For AlBN2 (R3m), the pressure is sought at which the lattice parameter c equals 13.8960 Å within a tolerance of 0.0070 Å. The calculations use rev-vdW-DF2 in CP2K. At settings other than 0, 2.5, 5 and 10 GPa, no runs could be done.

The first run, at 0 GPa, gives 14.0460 Å.

It is known that pressure usually shortens the lattice parameters. With the current value too high, the search therefore moves to 5 GPa, where the result is 13.9698 Å.

A straight line fitted through the two latest points meets the target near 9.8 GPa. The closest setting available, 10 GPa, yields 13.8993 Å.

With this value the tolerance is met, and the search is complete.